The task is to locate the biaxial strain in the (001) plane for which the minimum direct gap of NaTaO3 (cubic perovskite) equals 2.859 eV, with a tolerance of 0.007 eV. All runs use PBEsol in GPAW 26.7.0. The crystal structures were relaxed beforehand with LDA. Runs can be carried out at 0, +1, +2 and +3 %, and at no other settings.

Starting at 0 %, the calculation returns 3.001 eV. Because the opening run at the extreme end of the range already produced a value above the target, the search could move in one direction only. At +1 % the result was 2.957 eV.

According to a linear estimate from the last two runs, the target lies at about +3.2 %. A run at the nearest available setting, +3 %, gives 2.862 eV. This lies within the tolerance, and the search ends.